Using PBE+D3(BJ) as run in Quantum ESPRESSO, calculations are performed for ZnS (zinc blende) at several values of the biaxial strain in the (001) plane until its mean nearest-neighbour distance lies within 0.0010 Å of 2.3247 Å. It should be kept in mind that the runs are restricted to the settings -1.5, 0, +1.5 and +3 %.

The search begins at +1.5 %, where the result is 2.3336 Å.

So far the value is too high. Since stretching a crystal usually moves its atoms apart, the next setting should lie on the side that corrects this, and 0 % was chosen. It gave 2.3249 Å.

The value now agrees with the target of 2.3247 Å within the tolerance, and the search is complete after two runs.